A search over the strain along [010] under uniaxial stress for a target transverse strain of SnSeS (Cm)

For SnSeS (Cm), I determine with PBE+D3(BJ) calculations in VASP 6.6.1 the strain along [010] under uniaxial stress at which the transverse strain comes to -0.3 % within 0.1 %. For this question I was limited to -2, -1, +1 and +2 %.

The initial run at +2 % gives a value of -0.6 %.

At this point my result was too low. It is known that a crystal that is stretched in one direction usually shrinks across it, so the next setting I chose was +1 %, and it yielded -0.3 %.

This is close enough to -0.3 % to meet the tolerance, and I stopped there.